### Search over biaxial strain in the (10-10) plane for a target minimum direct gap in Al5GaN6 (P31m)

For Al5GaN6 (P31m), we vary the biaxial strain in the (10-10) plane until the minimum direct gap matches 5.2 eV within 0.1 eV. All runs use G0W0@PBEsol in VASP 6.6.1. We relax all crystal structures with LDA before these calculations. The available settings are limited to -1, 0, +1 and +2 %.

A first run at 0 % gives a value of 5.5 eV. Since one run alone does not reveal the direction and the value is too high, we try -1 % next and obtain 5.7 eV. Reversing direction, we calculate at +1 % and find 5.4 eV. A linear estimate from the last two runs places the target near +2.3 %. We run the closest available setting, +2 %, and obtain 5.2 eV. This lies within the tolerance of the target, and the search ends here.